### Screening of crystals of space group R-3m for a specified linear thermal expansion coefficient at 300 K

We sought to identify which of 9 crystals of space group R-3m has a linear thermal expansion coefficient at 300 K of 15.0 ×10⁻⁶/K, to within 0.5 ×10⁻⁶/K, by calculating the linear thermal expansion coefficient at 300 K of one candidate at a time with PBEsol in VASP 6.6.1.

Prior calculations have established the Debye temperature of all the candidates, and we summarise them as follows.

```
candidate  elastic Debye temperature (K)
Ca2BrN                            400.08
CuPt                              332.55
TiTaC2                            703.71
RbLaS2                            255.80
ScTi2B6                          1206.63
YHf2B6                            746.34
Ba2BrN                            204.05
LuY2B6                            722.65
Sr2BrN                            291.13
```

For crystals of space group R-3m, previous calculations indicate that those with a higher Debye temperature mostly have a smaller linear thermal expansion coefficient at 300 K, and the next candidate was chosen on this basis.

The first candidate, CuPt, gave a linear thermal expansion coefficient at 300 K of 9.9 ×10⁻⁶/K. The result lies below the target. The next candidate, Ba2BrN, has a lower Debye temperature (204.05 K) and gave 16.7 ×10⁻⁶/K. Linear estimation from the two most recent results points to a Debye temperature of about 236.18 K. Among the remaining crystals, RbLaS2, with 255.80 K, is closest and gave 14.8 ×10⁻⁶/K. As the value lies within the tolerance, this is the crystal sought, found after three runs.